## A target elastic constant C11 among crystals that contain nitrogen

The search covers 10 crystals that contain nitrogen and stops at one whose elastic constant C11 is 403.25 GPa, within 10.00 GPa. Calculations use PET-MAD-S 1.6 in UPET, one candidate per run.

Values of the volume per atom, known from earlier calculations, are available for every candidate:

| candidate | structure | volume per atom (Å³) |
|---|---|---|
| Zr2V2C3N | R-3m | 10.874 |
| Na4PBr2N | P3m1 | 22.698 |
| Sc2TiAgN4 | P-6m2 | 12.973 |
| TaNb2VN4 | P3m1 | 10.333 |
| Ga2PN | P3m1 | 15.585 |
| TaWMoN3 | R3 | 10.336 |
| HfGaN2F | P-6m2 | 11.993 |
| Ti5SiN8 | R-3m | 10.456 |
| Hf4TiN5 | I4/mmm | 11.293 |
| GaInN2 | P4/mmm | 11.090 |

The choice of candidate follows a trend from earlier results for crystals that contain nitrogen: where the volume per atom is larger, the elastic constant C11 is mostly lower. For HfGaN2F, the first candidate, the result is 247.31 GPa. The result is too low, so the next candidate has a smaller volume per atom: TaNb2VN4, with 10.333 Å³. It gives 545.72 GPa. A straight line through the last two results puts the target at a volume per atom of about 11.126 Å³. Of the remaining candidates, GaInN2 comes nearest, at 11.090 Å³, and gives 404.85 GPa. The result is close enough to the target, and the search stops at this crystal.